### Share of Mg replaced by Be needed for a target mean nearest-neighbour distance in MgGeP2 (I-42d)

Search over share of Mg replaced by Be for MgGeP2 (I-42d). Goal: mean nearest-neighbour distance = 2.3202 Å within 0.0090 Å. Runs: PBEsol, VASP. Runs are available only at 0, 25, 50, 75 and 100 %.

Initial setting 0 %, result 2.3798 Å. Result of the first run is above the target. That run already sat at the limit of the range, so the search can only move one way. 50 % gives 2.2675 Å.

Estimate by straight line: 27 %. Next run at 25 %: 2.3232 Å. That meets the tolerance. No further runs needed.